Which of the 11 crystals that contain silicon has a formation energy within 0.09 eV/atom of -2.43 eV/atom? I calculated the candidates in turn with PBE+U, using VASP.

For guidance, the table gives the known mean atomic mass of every candidate.

\begin{tabular}{lr}
\hline
candidate & mean atomic mass (u) \\
\hline
Fe3Si2O8 (P2\_1/c) & 27.05 \\
TiNi4SiO8 (F-43m) & 31.34 \\
EuNi2Si (Pnma) & 74.36 \\
TlFeSi2O6 (C222) & 41.24 \\
EuCo3Si2 (Imma) & 64.15 \\
Ni2SiO5 (Cmc2\_1) & 28.18 \\
EuSi2B2 (I4/mcm) & 45.95 \\
FeAg5Si2O8 (C2) & 48.71 \\
Gd3Ag4Si6 (I4/mmm) & 82.44 \\
Na2GdSi4 (Ima2) & 45.08 \\
Gd2Ni3Si5 (Ibam) & 63.10 \\
\hline
\end{tabular}

As a guide, earlier results for crystals that contain silicon suggest that a higher mean atomic mass usually goes with a higher formation energy, and candidates are chosen on that basis.

Starting with TiNi4SiO8, the result is -2.16 eV/atom. That is too high, so the next candidate should have a lower mean atomic mass: Fe3Si2O8, at 27.05 u. It gave -2.37 eV/atom. The search ends with Fe3Si2O8, whose result of -2.37 eV/atom meets the target.